A screen of crystals of space group P-43m for a given minimum direct gap

We look for a minimum direct gap of 2.35 eV, within 0.10 eV, among 8 crystals of space group P-43m. Each candidate is calculated separately. The method is G0W0@PBE, the program VASP 6.6.1. Before these calculations, all structures had been relaxed with PBEsol. For each candidate we already know the mean atomic mass:

```
candidate  mean atomic mass (u)
Si5Sn3                     62.1
SiGe3C4                    36.8
AlB3N4                     14.4
InB3N4                     25.4
Mg4ZrN4                    27.2
La3BePS4                   65.0
TaCu3S4                    62.5
Tl4SnS4                   118.3
```

We choose the next candidate with a rule from earlier results. For crystals of space group P-43m, the minimum direct gap is mostly smaller when the mean atomic mass is higher.

Our first choice is Tl4SnS4. The calculated minimum direct gap is 1.85 eV. The result is too low. A crystal with a lower mean atomic mass should help. We choose TaCu3S4, at 62.5 u, and get 3.02 eV. This is too high. So we pick a crystal with a higher mean atomic mass: La3BePS4, with 65.0 u. It gives 2.30 eV. This is the crystal we want. It took three runs to find it.